Target: an effective electron mass of 0.132 mₑ, within 0.010 mₑ. Candidates: 12 crystals of four elements. Method: SCAN+rVV10 in VASP 6.6.1, one candidate per run.

The table lists the minimum direct gap of each candidate, taken from earlier calculations.

| candidate | minimum direct gap (eV) |
|---|---|
| CuAu2PS4 (I-4) | 0.72 |
| AlGaInP3 (P3m1) | 1.46 |
| CuAg2PS4 (I-4) | 1.67 |
| AlGaPN (Pmc2_1) | 0.64 |
| GaBiSeO6 (P312) | 1.92 |
| Al4SbAs2P (P-42m) | 0.86 |
| ScTaSn2O6 (Fm-3m) | 2.18 |
| GaBiTeO6 (P312) | 2.82 |
| Zn2SiSnP4 (I-4) | 1.71 |
| Ga4SbAs2P (P-42m) | 0.36 |
| InB4Sb4P (I-4) | 1.32 |
| MgGaInS4 (R3m) | 1.38 |

Earlier results for crystals of four elements show that a larger minimum direct gap mostly goes with a larger effective electron mass. This guides the choice.

A first calculation, for ScTaSn2O6, gives 0.262 mₑ. Too high, so a crystal with a smaller minimum direct gap is tried: Zn2SiSnP4, at 1.71 eV, which gives 0.399 mₑ. For Zn2SiSnP4, the value went the wrong way. The minimum direct gap alone does not decide the result. We continue. Since the value is too high, we try CuAu2PS4. Its minimum direct gap of 0.72 eV is smaller. The result is 0.135 mₑ. The tolerance is met. The search is complete after three runs.